# Finding the biaxial strain in the (001) plane at which Si3GeC2 (Cc) has the wanted strain normal to the plane

At which biaxial strain in the (001) plane does Si3GeC2 (Cc) reach a strain normal to the plane of 0.7 %, within 0.1 %? We settle this with PBEsol calculations done in GPAW 26.7.0. Only the settings -2.4, -1.2, +1.2 and +2.4 % are available for runs.

A first run at +1.2 % yields -0.3 %. Our current value was too low. Physics helps here: a crystal that is stretched in a plane usually gets thinner across it. That fixes the side of the next setting, -1.2 %, and the run there gave 0.4 %. A linear estimate from the two most recent runs gives about -2.2 %. The nearest available setting is -2.4 %, which yields 0.7 %. This lies close enough to the target value of 0.7 %, so no further runs are needed.